At which biaxial strain in the (0001) plane does the mean nearest-neighbour distance of Si3GeSn (R3m) come to 2.4421 Å, within a tolerance of 0.0010 Å? Calculations with GFN1-xTB, carried out in tblite, are used to answer this. Runs were possible at -1, 0, +1 and +2 % only, and the discussion below is confined to these settings.

The search begins at +2 %, where the result is 2.4621 Å. At +1 %, the calculation gives 2.4565 Å. This setting was selected because the preceding value was too high and because stretching a crystal usually moves its atoms apart. The straight line defined by the last two results crosses the target at roughly -1.6 %. The run at -1 %, the nearest setting, gives 2.4426 Å. This lies within the tolerance, and the search therefore ends after three runs.

The entries below correspond to the runs just described and are given in the order of execution.

| strain (%) | mean nearest-neighbour distance (Å) |
|---|---|
| 2 | 2.4621 |
| 1 | 2.4565 |
| -1 | 2.4426 |